Crystals of the CsCl type: screening by density

Among 9 crystals of the CsCl type, the one with a density of 9.8 g/cm³, within 0.4 g/cm³, is sought. Candidates are calculated one after another with vdW-DF-cx, using SIESTA. The mean atomic mass of each candidate is already known and is listed below.

| candidate | mean atomic mass (u) |
|---|---|
| HfOs | 184.4 |
| TiOs | 119.0 |
| TlF | 111.7 |
| HfIn | 146.7 |
| CsF | 76.0 |
| ZrOs | 140.7 |
| LuAg | 141.4 |
| CuAu | 130.3 |
| BaIn | 126.1 |

Previous results for crystals of the CsCl type show mean atomic mass and density rising together in most cases, those with a higher mean atomic mass having a higher density. This was used to direct the search.

Starting with TiOs, the calculated value is 13.7 g/cm³.

To lower the result, a candidate with a lower mean atomic mass is selected: CsF (76.0 u), giving 5.6 g/cm³.

The result lies below the target, so TlF, whose mean atomic mass is higher at 111.7 u, is calculated next. It yields 10.0 g/cm³.

This crystal is therefore the one sought.